The question is which of 13 crystals that contain sulfur has a band gap of 3.4 eV, within 0.1 eV. The band gap is calculated with HSE06 in VASP, one candidate at a time. The geometries come from a prior relaxation with PBEsol.

The mean atomic mass of each candidate is already known and is listed below.

| candidate | structure | mean atomic mass (u) |
|---|---|---|
| GePbSeS | R3m | 97.7 |
| Cd4TeSeS2 | Pm | 90.0 |
| Ag2S | Cmcm | 82.6 |
| Pt4Te2Se3S3 | Pm | 114.1 |
| MgS | rock salt | 28.2 |
| Zn3SeS2 | P6_3mc | 56.5 |
| NbCu3Se3S | R3m | 69.1 |
| Mg2SeS | Pmmn | 39.9 |
| ZnCd3Se3S | Cm | 83.9 |
| CaS | rock salt | 36.1 |
| Ga2Cu2Te3S | C2 | 85.2 |
| Hg4SeS3 | Cm | 122.2 |
| LuCuS2 | P3m1 | 75.7 |

The choice of candidates rests on earlier results for crystals that contain sulfur: those with a higher mean atomic mass mostly have a smaller band gap.

Cd4TeSeS2 comes first. The calculation gives 1.1 eV. The value is too low, so a lower mean atomic mass is needed. Mg2SeS, at 39.9 u, gives 2.9 eV. Since the value is too low, the next choice is MgS, whose mean atomic mass is lower at 28.2 u. The result is 3.8 eV. A straight line through the last two results puts the target at a mean atomic mass of about 33.4 u. Of those left, CaS comes nearest (36.1 u), and it gives 3.4 eV. So this crystal is the one that was wanted, and no further candidates need to be checked.